# ZrN (rock salt): biaxial strain in the (001) plane required for a target Fermi velocity

The task is to find the biaxial strain in the (001) plane that brings the Fermi velocity of ZrN (rock salt) to 9.719 ×10⁵ m/s, within 0.030 ×10⁵ m/s, with PBE calculations in CP2K. Runs could be performed at 0, +1.2, +2.4 and +3.6 % and at no other settings.

The search starts at 0 %, which gives 10.234 ×10⁵ m/s. The first run, at the extreme end of the available settings, gives a value above the target, so only the settings on one side remain. The next is +1.2 %, which gives 10.008 ×10⁵ m/s. A straight line through the last two runs reaches the target at about +2.7 %. The nearest available setting, +2.4 %, gives 9.811 ×10⁵ m/s. The direction was right but the step too small, so +3.6 % is tried next, giving 9.664 ×10⁵ m/s. The search ends without a match. The settings +2.4 % and +3.6 % are neighbours whose results bracket the target of 9.719 ×10⁵ m/s, though both miss the tolerance. The closest result is that of +3.6 %, at 9.664 ×10⁵ m/s, and a linear estimate puts the target at about +3.2 %.